## Picking out one of the crystals that contain zirconium by its maximum zone-centre phonon frequency without LO shift

We're looking among 13 crystals that contain zirconium for one with a maximum zone-centre phonon frequency without LO shift of 330.61 cm⁻¹, give or take 30.00 cm⁻¹. Each candidate is calculated with r2SCAN+rVV10 in the unnamed plane-wave code, one after the other. Earlier calculations give us the volume per atom for each candidate. They are collected here:

```
candidate,volume per atom (Å³)
Ba2ZrTiO6 (P4mm),13.815
ZrSnS4 (P2/m),23.145
Zr2Pb3O7 (I4/mmm),15.005
Mg2ZrTiO6 (P4/mmm),12.260
Zr3HfSe8 (P-3m1),25.529
SrCaZr2O6 (Cmmm),13.481
ZrPtSe4 (P2/m),23.499
Li2ZrWO6 (P4/m),11.572
Ba2ZrTiO6 (Amm2),13.930
CaZr2PbO6 (Cmmm),13.599
Sr2ZrTiO6 (Fm-3m),12.936
ZrTiPb2O6 (I4mm),13.381
Zr2Hf3Se10 (P-3m1),25.386
```

For crystals that contain zirconium, the volume per atom and the maximum zone-centre phonon frequency without LO shift have mostly moved in opposite directions in earlier results: a larger volume per atom, a lower maximum zone-centre phonon frequency without LO shift. That tells us where to look next.

The first candidate is Ba2ZrTiO6 (Amm2), which gives 717.97 cm⁻¹. Too high. We go to a larger volume per atom and take ZrSnS4, whose volume per atom is 23.145 Å³. That gives 336.47 cm⁻¹. So this crystal is the match, and the search ends after two runs.